Screening oxygen interstitials for a specified defect formation energy

Among 11 oxygen interstitials, a defect formation energy of 1.75 eV, within 0.20 eV, is sought. Each candidate is calculated in turn with PBE in Quantum ESPRESSO 7.5. Earlier calculations provide the maximum shift of a host atom listed below for each candidate.

| candidate | crystal structure | defect | max. shift of a host atom (Å) |
|---|---|---|---|
| YGa2BiO6 | R3 | O interstitial, cell of 31 atoms | 0.574 |
| CuO | P4_2/mmc | O interstitial, cell of 33 atoms | 0.695 |
| ScInO3 | P6_3/mmc | O interstitial, cell of 31 atoms | 0.662 |
| ZrTiN2 | R-3m | O interstitial, cell of 29 atoms | 0.299 |
| Na2SO4 | Fddd | O interstitial, cell of 29 atoms | 0.705 |
| YB2 | P6/mmm | O interstitial, cell of 25 atoms | 0.435 |
| Ta | bcc | O interstitial, cell of 33 atoms | 0.366 |
| SrSb2O6 | P-31m | O interstitial, cell of 28 atoms | 0.868 |
| Pd | fcc | O interstitial, cell of 28 atoms | 0.223 |
| ZnTe | zinc blende | O interstitial, cell of 33 atoms | 0.509 |
| In4As3P | P-43m | O interstitial, cell of 33 atoms | 0.599 |

The choice is guided by earlier results for oxygen interstitials: a larger maximum shift of a host atom usually comes with a higher defect formation energy.

For the O interstitial in ZrTiN2, the first candidate, the defect formation energy is 0.64 eV.

The result lies below the target, so the O interstitial in YB2 is tried next, as its maximum shift of a host atom is larger (0.435 Å). It gives -2.00 eV.

The rule of thumb fails for the O interstitial in YB2, whose result lies further from the target. The maximum shift of a host atom is not the only factor. Since the value is too low, a candidate with a larger maximum shift of a host atom follows, namely the O interstitial in SrSb2O6 with 0.868 Å. The calculation gives 1.63 eV.

That is close enough to the target, and this crystal is the one looked for.